## Selection by maximum gap near the Fermi level within a set of point defects in crystals that contain silicon

Among 14 point defects in crystals that contain silicon, which one has a maximum gap near the Fermi level of 1.86 eV? The tolerance is 0.10 eV. Candidates are calculated one after another with r2SCAN in VASP. Earlier calculations provide one distance to the site's neighbours per candidate. The table lists these values.

| candidate | crystal structure | defect | mean distance to neighbours (Å) |
|---|---|---|---|
| Si7Ge | Amm2 | As-doped, cell of 32 atoms | 2.4240 |
| Si6GeC5 | P31m | 5.56% Bi | 2.3125 |
| SiC2N4 | Pn-3m | Ge-doped, cell of 56 atoms | 1.6216 |
| Si7SnC8 | Pm | 6.25% N | 1.9205 |
| Si3Sn | R3m | Al-doped, cell of 28 atoms | 2.4284 |
| SiGe5N8 | Pm | Ga-doped, cell of 28 atoms | 1.8813 |
| SiGe4 | C2/m | 16.7% Ga | 2.4237 |
| SiGeSn2O8 | Cmmm | In-doped, cell of 24 atoms | 2.1080 |
| SiCO4 | P2_1 | Al-doped, cell of 24 atoms | 1.7403 |
| Si5Ge3 | Pm | P-doped, cell of 32 atoms | 2.3627 |
| KAlSiO4 | P6_3 | 12.5% N | 1.7615 |
| Si7Sn | P-4m2 | Ga-doped, cell of 32 atoms | 2.4006 |
| ZnSiAs2 | I-42d | Sb-doped, cell of 32 atoms | 2.6704 |
| HfSiC2 | P3m1 | P-doped, cell of 32 atoms | 2.1563 |

Earlier results for point defects in crystals that contain silicon show that those with a larger distance to the site's neighbours mostly have a smaller maximum gap near the Fermi level. This trend guides the choice of candidates.

1. The search begins with SiGe4 with 16.7% Ga, which gives a maximum gap near the Fermi level of 0.53 eV.
2. The value is below the target. The next candidate needs a smaller distance to the site's neighbours. P-doped HfSiC2 has 2.1563 Å and gives 0.50 eV.
3. The result for P-doped HfSiC2 runs against the rule. Clearly distance to the site's neighbours is not the only factor. Since the last result is too low, Si7SnC8 with 6.25% N is chosen next for its smaller distance to the site's neighbours of 1.9205 Å. The calculation gives 1.82 eV.

This matches the target of 1.86 eV within the tolerance. It is the crystal that was sought.